Aim of this experiment: find the biaxial strain in the (111) plane that brings the strain normal to the plane of AgBr (rock salt) to −1.0 % (tolerance 0.2 %). Method: AM05, as implemented in SIESTA 5.4.2. For this question, only the settings -1, -0.5, +0.5 and +1 % are open to us in the runs.

We begin with −0.5 %, which yields 0.8 %. Known from physics: a crystal that is stretched in a plane usually gets thinner across it. With the current value too high, the search moves to +0.5 % and obtains −0.9 %. That is close enough to the target, and no further run is needed.